Goal: an in-plane stress of 1.877 GPa for Sr2TiNbO6 (P4/mmm), within 0.400 GPa, by choosing the biaxial strain in the (001) plane. Method: PBEsol, run in VASP. Only the settings -1, -0.5, +0.5 and +1 % are open to us.

We begin at +1 %. The result is 3.805 GPa.

So far the value is too high. We know that more stretching needs more tensile stress. The search therefore moves to -0.5 %. The result is -2.098 GPa.

A straight line through the last two runs reaches the target at about +0.51 %. The nearest available setting is +0.5 %. It gives 1.952 GPa.

The target was 1.877 GPa. This result lies within the tolerance, so we stop after three runs.